Picking a crystal from films that contain vanadium by its density of states near the Fermi level

In this example we had 14 films that contain vanadium and wanted to find one with a density of states near the Fermi level of 0.406 states/eV per atom, within 0.020 states/eV per atom. We calculated the density of states near the Fermi level with PBE in VASP 6.6.1, one candidate at a time. Before starting, we collected the mean nearest-neighbour distance of every candidate from earlier calculations, as shown in the following table.

| candidate | crystal structure | film | mean nearest-neighbour distance (Å) |
|---|---|---|---|
| VAlBi(0001) | P3_112 | 4.8 Å | 2.5619 |
| VMoN2(11-20) | P-6m2 | 7.1 Å | 2.0353 |
| VNi2Cu3(111) | – | 13 Å, V at the surface | 2.3575 |
| TaVO4(010) | Cmmm | 6.7 Å | 1.9448 |
| Sr2VO4(001) | I4/mmm | 19.1 Å | 2.1235 |
| VWO4(010) | Cmmm | 10.3 Å | 1.9455 |
| VNi2(010) | – | 7 Å, V at the surface | 2.4795 |
| VNiPt(110) | Imm2 | 4.3 Å | 2.4266 |
| VNiF(11-20) | R3m | 6.6 Å | 2.1296 |
| VO2(100) | rutile | 9.2 Å | 1.8430 |
| VMoAs2(10-10) | P-3m1 | 8.6 Å | 2.4534 |
| V3Ga(010) | Cmmm | 8.3 Å | 2.5360 |
| NbVO4(100) | P-42_1m | 7.1 Å | 1.9035 |
| Ti3VCN(100) | Imm2 | 8.1 Å | 2.0080 |

Our choice was guided by earlier results for films that contain vanadium. In those, a larger mean nearest-neighbour distance had mostly come with a higher density of states near the Fermi level.

We began with VAlBi(0001) and obtained a density of states near the Fermi level of 0.756 states/eV per atom.

We were above the target. Following the rule of thumb, we tried VNiF(11-20), whose mean nearest-neighbour distance of 2.1296 Å is smaller. The result was 0.977 states/eV per atom.

With VNiF(11-20) the value went the wrong way, even though the rule of thumb said otherwise. The mean nearest-neighbour distance was clearly not the only factor. We kept searching. Since the value was too high, the next candidate needed a smaller mean nearest-neighbour distance. We took VO2(100) (1.8430 Å), which gave 0.404 states/eV per atom.

This crystal met the target of 0.406 states/eV per atom within the tolerance, so we stopped.